This record follows a search through 12 crystals of the Cu3Au type for an elastic constant C11 of 103.7 GPa, within 20.0 GPa. Each candidate is calculated in turn with r2SCAN, using the unnamed code.

Earlier calculations give the mean nearest-neighbour distance for every candidate, as shown in the following table.

| candidate | mean nearest-neighbour distance (Å) |
|---|---|
| Li3Cu | 2.7757 |
| AlNi3 | 2.4934 |
| AgMo3 | 2.8105 |
| NbRh3 | 2.7337 |
| VRh3 | 2.6684 |
| Au3Pd | 2.8768 |
| AuSn3 | 3.2559 |
| Rh3Mo | 2.7080 |
| VPt3 | 2.7564 |
| YPt3 | 2.8962 |
| ThSn3 | 3.3535 |
| ScIn3 | 3.1763 |

Earlier results for crystals of the Cu3Au type show that those with a larger mean nearest-neighbour distance mostly have a lower elastic constant C11. This guides the choice of the next candidate. We start with Au3Pd. Its elastic constant C11 is 174.3 GPa. The value is too high, which points to a larger mean nearest-neighbour distance. The next choice, YPt3 at 2.8962 Å, yields 264.0 GPa. YPt3 moves the result away from the target, against what its mean nearest-neighbour distance would suggest. The search continues with this in mind. Since the result exceeds the target, the next choice is ScIn3, whose mean nearest-neighbour distance of 3.1763 Å is larger. It yields 103.5 GPa. The search therefore ends with this crystal.